Sought: the biaxial strain in the (100) plane at which the band gap of Mo4Se3S5 (Cm) reaches 0.80 eV, within 0.01 eV. This is answered by calculations with PBE+D3(BJ) in VASP 6.6.1. No settings other than -3.6, -2.4, -1.2 and 0 % are available for runs.

The first run is made at -2.4 %. Result: 0.77 eV. This lies below the target. For a second point, the run at 0 % gives 0.70 eV. A straight line through the two latest results meets the target at about -3.4 %. The setting -3.6 % is taken as nearest and gives 0.82 eV. The results of -3.6 % and -2.4 %, two neighbouring settings, lie on either side of 0.80 eV. Neither is within the tolerance, so no setting is found. The nearer result is that of -3.6 %, 0.82 eV. Interpolating linearly gives an estimate of about -3.1 %.